The volume per atom of Mg4Ga2O7 (P6_3/mmc) depends on the pressure. Using PBEsol in VASP, we search for the setting that brings it to 11.140 Å³, within 0.060 Å³. Each run must use one of the following settings: 0, 4, 8 and 16 GPa.

At 0 GPa, the calculation yields 11.242 Å³.

Because the current value is too high and pressure lowers the volume per atom, the setting is moved accordingly. The run at 4 GPa gives 10.957 Å³. No available setting meets the tolerance. The target of 11.140 Å³ falls between the results for the neighbouring settings 0 GPa and 4 GPa, and the closest result is that of 0 GPa, namely 11.242 Å³. Linear interpolation between the two places the target at about 1.4 GPa.